It is asked which of 11 crystals that contain tungsten has a Fermi velocity of 6.2 ×10⁵ m/s, within 0.2 ×10⁵ m/s. The Fermi velocity is calculated with PBE in Quantum ESPRESSO for one candidate at a time.

The following table gives the mean atomic mass of the candidates, which is available before any calculation is made.

```
candidate    structure  mean atomic mass (u)
Mn2AlW         Heusler                  80.2
AlCoIrW           P4mm                 115.5
NbW             P2_1/m                 138.4
WGe            WC type                 128.2
Cd2RhW         Heusler                 127.9
TiWCN             Pmm2                  64.4
WMo               Imma                 139.9
NbW3              P2/m                 161.1
WP         zinc blende                 107.4
NbWMo2         Heusler                 117.2
TiW2            I4/mmm                 138.5
```

Among crystals that contain tungsten, earlier results indicate that the Fermi velocity is mostly higher where the mean atomic mass is higher. The candidates are selected with this in mind.

The calculation is first performed for WMo, yielding a Fermi velocity of 7.2 ×10⁵ m/s. To lower the result, a crystal with a lower mean atomic mass is required, and Cd2RhW, with 127.9 u, is selected. It gives 1.5 ×10⁵ m/s. From a straight line through the two most recent results, a mean atomic mass of about 137.8 u is expected to meet the target. The next candidate is NbW, whose mean atomic mass of 138.4 u comes closest, and the result is 6.1 ×10⁵ m/s. With this, the crystal that was sought has been found.